The question addressed here is at which pressure the minimum direct gap of Zn3HgS4 (Pm) comes to 1.667 eV within 0.010 eV. Calculations with r2SCAN in VASP provide the answer. The geometries used here come from an earlier relaxation with PBEsol. Runs can be carried out at 0, 1.5, 3, 4.5 and 6 GPa, and at no other setting.

The opening run is made at 0 GPa and gives 1.635 eV. The value from the first run, made at the end of the available range, is too low. The search accordingly moves to the settings that remain on one side, beginning with 3 GPa, which gives 1.742 eV. The last two runs, joined by a straight line, point to roughly 0.9 GPa. At 1.5 GPa, the closest setting that can be used, the result is 1.692 eV. The search concludes without success. The target of 1.667 eV lies between the values for the adjacent settings 0 GPa and 1.5 GPa, and both miss it by more than the tolerance. The closer value, 1.692 eV, belongs to 1.5 GPa. A linear estimate puts the required setting at about 0.8 GPa.